## Band gap of Cu2O (Pn-3m) as a function of pressure

The aim is to find the pressure for which Cu2O (Pn-3m) has a band gap of 0.57 eV, with a tolerance of 0.01 eV. Each run is a calculation with LDA in GPAW. The crystal structures were relaxed beforehand with a different method, r2SCAN. Results can be looked up for the settings 0, 2, 4 and 6 GPa, but not for any intermediate setting.

A first calculation at 0 GPa yields 0.54 eV. With the first run at the edge of the range and its value too low, there is just one direction left. We continue with 4 GPa and obtain 0.61 eV. A straight line through the last two runs reaches the target at about 1.7 GPa. The nearest setting available is 2 GPa, which gives 0.57 eV. That is close enough to the target of 0.57 eV, and the search ends after three runs.

All runs mentioned above appear in the table below, listed in the order in which they were made.

```
pressure (GPa)	band gap (eV)
0	0.54
4	0.61
2	0.57
```